Search for a target minimum direct gap among crystals that contain nitrogen

I look among 15 crystals that contain nitrogen for one with a minimum direct gap of 1.338 eV, to within 0.090 eV. Each candidate is calculated in turn with r2SCAN in VASP 6.6.1. The mean atomic mass is already known for every candidate:

| candidate | structure | mean atomic mass (u) |
|---|---|---|
| LiNO3 | R3m | 13.79 |
| Ga3InN4 | I-42m | 47.50 |
| YSc3In4N8 | P3m1 | 49.69 |
| Sc2AlInN4 | I-4m2 | 35.97 |
| Y2ScAlN4 | P4mm | 38.22 |
| ScBN2 | R3m | 20.95 |
| ScGaIn2N4 | C2/m | 50.04 |
| Al5GaP4N2 | Cm | 29.71 |
| Al2GaB3N6 | P3m1 | 20.01 |
| LaMgNO | P4/mmm | 48.31 |
| GaInB2N4 | P-42m | 32.77 |
| LaSc3N4 | P-43m | 41.23 |
| Sc2AlInN4 | P2/m | 35.97 |
| ScAl2InN4 | P3m1 | 33.72 |
| GaInN2 | Pna2_1 | 53.14 |

Among crystals that contain nitrogen, a higher mean atomic mass has mostly gone with a smaller minimum direct gap in earlier results, so I let the mean atomic mass guide my choice.

I start with LaMgNO: 1.137 eV.

The result is too low. Next is LaSc3N4, with a mean atomic mass of 41.23 u, which is lower. It gives 2.462 eV.

Taking the last two results as a straight line, the target lies at a mean atomic mass near 47.24 u, so I calculate Ga3InN4 (47.50 u) next: 1.356 eV.

That is the one. I stop here.